A search over the biaxial strain in the (0001) plane for a desired mean nearest-neighbour distance in W3MoTe3Se5 (P3m1)

This section seeks the biaxial strain in the (0001) plane for which W3MoTe3Se5 (P3m1) attains a mean nearest-neighbour distance of 2.607 Å, allowing a deviation of 0.001 Å. The mean nearest-neighbour distance is calculated with rev-vdW-DF2 using Quantum ESPRESSO. Runs were possible at -1.5, -1, -0.5 and 0 % only, and the discussion below is confined to these settings.

The first calculation, at 0 %, gives 2.613 Å. At −0.5 %, the calculation gives 2.610 Å. This setting was selected because the preceding value was too high and because stretching a crystal usually moves its atoms apart. A straight line through the last two results reaches the target at about −1.00 %. The nearest available setting is −1 %, which gives 2.607 Å. This lies within the tolerance, and the search therefore ends after three runs.